The question addressed here is which of 8 crystals that contain silicon has a mean nearest-neighbour distance of 1.92 Å, within 0.03 Å. The mean nearest-neighbour distance is calculated for one candidate at a time with r2SCAN in the unnamed code. The following table lists the candidates together with their mean atomic mass, which is already known.

\begin{tabular}{lr}
\hline
candidate & mean atomic mass (u) \\
\hline
Si3SnO8 (C2/m) & 27.6 \\
Co2PtIrSi4 (Pm) & 77.2 \\
CoMoSi2 (P4/mmm) & 52.8 \\
Zn2SiO4 (spinel) & 31.8 \\
Ni3PtSi4 (Pm) & 60.4 \\
WSi2C3 (P3m1) & 46.0 \\
PdPt3Si2Ge2 (Pm) & 111.6 \\
MoSi2 (Cmcm) & 50.7 \\
\hline
\end{tabular}

The choice of candidates rests on earlier findings for crystals that contain silicon, according to which their mean atomic masses and mean nearest-neighbour distances mostly increase together.

The first calculation concerns Ni3PtSi4 and yields a mean nearest-neighbour distance of 2.30 Å. As the result is too high, Zn2SiO4 is chosen next, its mean atomic mass of 31.8 u being lower. It produces 1.78 Å. A straight line through the last two results places the target at a mean atomic mass of about 39.5 u. Among the remaining candidates, WSi2C3 comes nearest, with 46.0 u, and gives 1.91 Å. This crystal thus satisfies the condition of the search, which ends here.